The aim was a band gap of 3.64 eV for FeC5O5 (C2/c), within 0.01 eV, by varying the pressure. Calculations used r2SCAN+D3(BJ) in VASP 6.6.1. Only 0, 2, 4 and 6 GPa are available as settings for the runs.

The first run, at 2 GPa, gives 3.73 eV. The value exceeds the target. A second run at 0 GPa gives 3.84 eV. A straight line through the last two runs reaches the target at about 3.6 GPa. The nearest available setting is 4 GPa, which gives 3.67 eV. We went further in the same direction, to 6 GPa. This gives 3.64 eV. This is within the tolerance, and the search ends.